Among 11 films that contain cadmium, we look for a work function of 4.842 eV, within 0.080 eV. The work function of each candidate is calculated in turn, with PBEsol in VASP. For each candidate, the mean nearest-neighbour distance is known from previous calculations. We list these values first.

| candidate | crystal structure | film | mean nearest-neighbour distance (Å) |
|---|---|---|---|
| MgCd3S4(010) | P2_1/m | 5.7 Å | 2.6006 |
| Cd3Se2S(11-20) | P-3m1 | 5.9 Å | 2.7135 |
| CsCd2(110) | – | 8 Å, Cd at the surface | 3.6169 |
| ZrCdAu(110) | – | 10 Å, Cd at the surface | 2.8193 |
| CdPtPb(110) | half-Heusler | 9.2 Å | 2.7576 |
| CdGeAsP(11-20) | R3m | 6.2 Å | 2.3628 |
| Li2ZnCd(111) | – | 8 Å, Zn at the surface | 2.7080 |
| MgCdAg6(100) | – | 8 Å, Cd at the surface | 2.8533 |
| Li2InCd(111) | – | 8 Å, In at the surface | 2.8333 |
| Cd2NF(11-20) | R-3m | 6.9 Å | 2.2575 |
| CdSnAsP(11-20) | R3m | 6.4 Å | 2.5092 |

Among films that contain cadmium, a larger mean nearest-neighbour distance has mostly gone with a smaller work function in earlier results. This tells us where to look first.

We begin with CdGeAsP(11-20), which gives 5.103 eV. The result is above the target, so the next candidate should have a larger mean nearest-neighbour distance. We take CdSnAsP(11-20), whose mean nearest-neighbour distance is 2.5092 Å, and get 5.065 eV. That is too high, so we turn to a crystal with a larger mean nearest-neighbour distance: MgCd3S4(010), with 2.6006 Å. It gives 4.795 eV. This crystal is the one we were looking for, since its result lies within the tolerance of the target.